**Tuning the maximum atomic spin moment of Fe2NiRu (P4/mmm) by share of Ru replaced by Ir**

Question: at which share of Ru replaced by Ir does the maximum atomic spin moment of Fe2NiRu (P4/mmm) come to 3.10 μB, within 0.01 μB? I answer it with r2SCAN calculations in the unnamed code. The structures were relaxed beforehand with PBEsol. Runs are possible at 0, 33.3, 66.7 and 100 % only.

I begin with 33.3 % and get 3.08 μB.

The result is too low. With only one point I do not know which way to move, so I run 0 %: 3.03 μB.

Further from the target than before. I switch sides and run 100 %, which gives 3.14 μB.

From a straight line through the last two runs: about 64 %. Next run at 66.7 %, the closest I can use. Result: 3.10 μB.

This is close enough to 3.10 μB. The search ends after four runs.